PBE calculations with GPAW locate the pressure giving Ti5Te4 (I4/m) a density of 7.03 g/cm³ (tolerance 0.03 g/cm³). Calculations are available only at 0, 2, 4 and 8 GPa.

Starting at 0 GPa gives 6.42 g/cm³. With the value too low, the next step follows from physics: pressure raises the density. Hence 2 GPa, giving 6.59 g/cm³.

The last two results, joined by a straight line, meet the target near 7.2 GPa. At 8 GPa, the closest available setting, the value is 7.04 g/cm³. The target is reached at 8 GPa, with 7.04 g/cm³.